Which biaxial strain in the (100) plane gives the wanted density for CuAuPdSn (Pmm2)

This search looks for the biaxial strain in the (100) plane that gives CuAuPdSn (Pmm2) a density of 12.92 g/cm³. The tolerance is 0.02 g/cm³. Each run uses PBEsol in GPAW. The search is limited to -3.6, -2.4, -1.2 and 0 %. Runs cannot be made at any other setting.

The first run is at -1.2 %. It gives 12.67 g/cm³. The value so far is too low. It is known that stretching a crystal usually lowers its density. The next setting is therefore -2.4 %. It gives 12.78 g/cm³. The last two runs define a straight line. It meets the target near -3.9 %. The run is made at -3.6 %, the nearest setting, and gives 12.92 g/cm³. That is close enough to 12.92 g/cm³. No further runs are needed.